**Biaxial strain in the (001) plane as a means to set the mean nearest-neighbour distance of Mg3TeC (Pm-3m)**

This section finds the biaxial strain in the (001) plane at which Mg3TeC (Pm-3m) has a mean nearest-neighbour distance of 2.4088 Å, within 0.0020 Å. The runs use PBE in Quantum ESPRESSO. Runs are available only at -1.6, -0.8, 0, +0.8 and +1.6 %.

At +0.8 %, the first run gives 2.4386 Å. The result so far is too high. Since stretching a crystal usually moves its atoms apart, the next setting is -0.8 %. It gives 2.4219 Å. A straight line through the last two points crosses the target at about -2.06 %. The run at -1.6 %, the nearest setting, gives 2.4087 Å. This is within the tolerance. The search ends here.

Every run described so far appears in the table below, in the order in which it was done.

| strain (%) | mean nearest-neighbour distance (Å) |
|---|---|
| 0.8 | 2.4386 |
| -0.8 | 2.4219 |
| -1.6 | 2.4087 |